Finding a target band gap among crystals that contain titanium

This section records a search among 12 crystals that contain titanium for one with a band gap of 3.896 eV, within 0.100 eV. Each candidate was calculated in turn with MS2 in VASP 6.6.1. Before the calculations, the crystal structures had been relaxed with PBEsol.

I already had the mean atomic mass for each candidate, as given below.

<table>
<tr><th>candidate</th><th>structure</th><th>mean atomic mass (u)</th></tr>
<tr><td>BaCaTi2O6</td><td>I-42m</td><td>36.9</td></tr>
<tr><td>TiW4</td><td>Fmmm</td><td>156.6</td></tr>
<tr><td>TiSiC2</td><td>P3m1</td><td>25.0</td></tr>
<tr><td>HfTiSn2O6</td><td>I4mm</td><td>56.0</td></tr>
<tr><td>TiVCd3Cu3</td><td>P4mm</td><td>78.3</td></tr>
<tr><td>TiPt7Si5Ge3</td><td>Pm</td><td>110.7</td></tr>
<tr><td>TiSiO4</td><td>Fmmm</td><td>23.3</td></tr>
<tr><td>Ti5NiSiPbB</td><td>Pm</td><td>60.5</td></tr>
<tr><td>Sr2TiPbO6</td><td>P4/mmm</td><td>52.6</td></tr>
<tr><td>TiSiC2</td><td>R3m</td><td>25.0</td></tr>
<tr><td>TiO2</td><td>rutile</td><td>26.6</td></tr>
<tr><td>Sr2ZrTiO6</td><td>P4mm</td><td>41.0</td></tr>
</table>

I relied on a trend seen in earlier results for crystals that contain titanium: where the mean atomic mass is higher, the band gap mostly falls.

The first candidate is TiSiC2 (P3m1), and its band gap comes out as 1.289 eV.

That is too low, so I turned next to a crystal with a lower mean atomic mass: TiSiO4, whose mean atomic mass is 23.3 u. It gives 3.828 eV.

This crystal is the one I was looking for.